At which shear strain between [0001] and [1-100] does the mean nearest-neighbour distance of TaMoCN (P3m1) come to 2.176 Å, within 0.001 Å? The search answers this with PBE calculations in GPAW. Calculations are available only at 0, +1.2, +2.4 and +3.6 %.

At 0 %, the first run gives 2.199 Å.

The first run used an extreme setting. Its value was too high. Only settings on one side remain. The next run uses +2.4 %. It gives 2.184 Å.

A straight line through the last two runs reaches the target at about +3.7 %. The nearest available setting is +3.6 %. It gives 2.176 Å.

The target of 2.176 Å is reached within the tolerance. The search ends after three runs.